The task is to find, among 14 films that contain selenium, one with an electron affinity of 3.85 eV within 0.10 eV. The electron affinity is calculated with r2SCAN in VASP, candidate by candidate. Before these calculations, all structures had been relaxed with PBE. Earlier calculations have already provided the band gap of every candidate:

| candidate | crystal structure | film | band gap (eV) |
|---|---|---|---|
| Bi2SeO2(101) | I4/mmm | 11.2 Å | 1.66 |
| Cs3Na6B3Se2O7(100) | – | 9 Å, Se at the surface | 2.17 |
| ZnCdSeS(11-20) | P3m1 | 4.1 Å | 2.92 |
| CuSbSe2(010) | Pnma | 4.0 Å | 0.73 |
| Zn2SeS(11-20) | R3m | 7.9 Å | 2.60 |
| Sr3Cd3Ge3Te8Se4(100) | – | 13 Å, Se at the surface | 0.97 |
| Hg2TeSe(11-20) | P3m1 | 9.1 Å | 0.95 |
| Pb2SeS(110) | P4/mmm | 12.2 Å | 1.47 |
| Na2Se(110) | – | 10 Å, Na at the surface | 2.55 |
| GeSe2(010) | Fdd2 | 16.1 Å | 1.36 |
| Be3Se2S(11-20) | – | 11 Å, S at the surface | 3.60 |
| Cd3SeS2(11-20) | P3m1 | 8.5 Å | 1.95 |
| Hf2SeO3(100) | – | 10 Å, Se at the surface | 1.24 |
| Ca2Zn2SeS3(11-20) | P3m1 | 6.3 Å | 2.89 |

For films that contain selenium, earlier results link a larger band gap mostly to a smaller electron affinity. The next candidate is chosen accordingly.

The first candidate is Sr3Cd3Ge3Te8Se4(100), with an electron affinity of 4.67 eV.

Above target. The next candidate, Bi2SeO2(101), has a larger band gap of 1.66 eV and gives 3.10 eV.

A straight line through the last two results puts the target at a band gap of about 1.33 eV. Of the remaining candidates, GeSe2(010) comes nearest (1.36 eV) and gives 4.66 eV.

A linear estimate from the last two results places the target near a band gap of 1.52 eV. The closest remaining candidate is Pb2SeS(110), at 1.47 eV, which gives 3.20 eV.

The search has ended without a match. The results so far and the search rule put the wanted band gap between 1.36 eV and 1.47 eV, but no untried candidate falls in that range. The closest result came from Pb2SeS(110), with 3.20 eV.